Matching a required effective electron mass within a set of crystals of three elements

Let us find, among 14 crystals of three elements, one whose effective electron mass is 0.363 mₑ within 0.020 mₑ. We calculate the candidates one by one with PBEsol in VASP.

Here is the band gap of each candidate, taken from earlier calculations.

```json
[
  {"candidate": "SrClF", "structure": "P4/nmm", "band gap (eV)": 5.7},
  {"candidate": "Sr3PbSe4", "structure": "Pm-3m", "band gap (eV)": 1.3},
  {"candidate": "Sc3GaN4", "structure": "P2_1/m", "band gap (eV)": 0.5},
  {"candidate": "TaNb2N5", "structure": "Cmc2_1", "band gap (eV)": 0.8},
  {"candidate": "KIF2", "structure": "R-3m", "band gap (eV)": 2.6},
  {"candidate": "Y3AlN4", "structure": "Cm", "band gap (eV)": 1.7},
  {"candidate": "Al3AsP2", "structure": "P-4m2", "band gap (eV)": 1.2},
  {"candidate": "Zn2HgS3", "structure": "P1", "band gap (eV)": 0.7},
  {"candidate": "Rb3NaF4", "structure": "Pm-3m", "band gap (eV)": 5.0},
  {"candidate": "NaHS", "structure": "Pbcm", "band gap (eV)": 3.0},
  {"candidate": "K3AgCl4", "structure": "Pm-3m", "band gap (eV)": 1.8},
  {"candidate": "MgSnN2", "structure": "I-42d", "band gap (eV)": 1.0},
  {"candidate": "BaTeSe", "structure": "Cc", "band gap (eV)": 0.4},
  {"candidate": "AlNO4", "structure": "P6_3mc", "band gap (eV)": 4.6}
]
```

Earlier results for crystals of three elements show that those with a larger band gap mostly have a larger effective electron mass. We use this to guide the choice.

Our first calculation is for MgSnN2, and it gives an effective electron mass of 0.131 mₑ. Being below the target, the result points to a larger band gap. For K3AgCl4 (band gap 1.8 eV), the calculation gave 0.367 mₑ. That matches the target of 0.363 mₑ, so the search ends with this crystal.